Sought: a crystal among 10 crystals that contain oxygen with a volume per atom of 11.66 Å³, to within 0.30 Å³. Calculations use PBEsol in Quantum ESPRESSO, one candidate after another. Already available for each candidate is its mean atomic mass, as follows.

| candidate | mean atomic mass (u) |
|---|---|
| WSi3O8 (Cmmm) | 33.01 |
| Ga2InCu3O6 (C2/m) | 45.07 |
| AgSbO3 (R-3) | 55.53 |
| V2ZnCdO7 (C2) | 35.61 |
| NaLiMoSnO6 (R3) | 34.06 |
| ZrGeO4 (I4_1/a) | 37.98 |
| ZrPbSeO2 (P4/mmm) | 81.88 |
| Y2Ti2S3O3 (P-4m2) | 41.77 |
| BaSeO3 (P2_1/m) | 52.86 |
| Rb2MgC2O6 (R-3m) | 28.66 |

Within crystals that contain oxygen, mean atomic mass and volume per atom mostly rise together in earlier results, with a higher mean atomic mass giving a larger volume per atom. This guides which candidate comes next.

The search starts with AgSbO3, which gives 13.70 Å³. Too high, so the search moves to a lower mean atomic mass. Ga2InCu3O6, at 45.07 u, gives 11.73 Å³. This crystal is the one that was looked for, so the search ends here.